Calculations with PBEsol in Quantum ESPRESSO were run to find the biaxial strain in the (100) plane that brings the minimum direct gap of AlB3N4 (P-4m2) to 3.32 eV, within 0.02 eV. Runs are restricted to -2.25, -1.5, -0.75 and 0 %, and no intermediate settings can be computed.

At -1.5 %, the first run gives 3.12 eV. The result falls short of the target. To find which way to move, a second run is made at -2.25 %, with 2.99 eV. From a linear estimate through the last two runs, the target lies at about -0.35 %. The closest setting, 0 %, gives 3.32 eV. With this, the search is complete after three runs.